## Which of the crystals that contain iron has the density we need

This search covers 15 crystals that contain iron and looks for a density of 9.75 g/cm³ within 0.30 g/cm³, using PBEsol as implemented in VASP 6.6.1 for one candidate after another.

We have the mean atomic mass for all candidates in hand. Here it is.

| candidate | structure | mean atomic mass (u) |
|---|---|---|
| FeAsI | Pmn2_1 | 86 |
| FeCo2WP2 | Pmn2_1 | 70 |
| MnFe2PtB4 | Pm | 51 |
| Al3Fe4 | I4/mmm | 43 |
| Fe7CoNi5Pt | P4mm | 67 |
| Mn2FeCoGe2 | P-6m2 | 62 |
| Al2Fe5 | R-3m | 48 |
| Fe3N | P6_322 | 45 |
| Fe2Ni | cubic Laves | 57 |
| Sc2MnFeO6 | R-3 | 30 |
| TiGaFe2 | Heusler | 57 |
| FeNiHgPb | P4mm | 131 |
| Fe4Si3Ge | R3 | 48 |
| Fe2Ni4PtIr | Pmm2 | 92 |
| FeCN2 | P-6m2 | 24 |

To pick candidates we lean on earlier results for crystals that contain iron: those with a higher mean atomic mass mostly have a higher density.

First up is Fe2Ni4PtIr, with a result of 12.89 g/cm³. The result is above the target. We move to a lower mean atomic mass and pick Mn2FeCoGe2 (62 u), which gives 8.76 g/cm³. Fitting a straight line to the last two results gives an estimated mean atomic mass of 69 u. FeCo2WP2, at 70 u, is the best match left. It yields 10.32 g/cm³. From the two latest results, a straight line gives a mean atomic mass of roughly 67 u. Among those left, Fe7CoNi5Pt is nearest with 67 u, and its result is 9.92 g/cm³. This is within the tolerance, so the search ends with this crystal after four runs.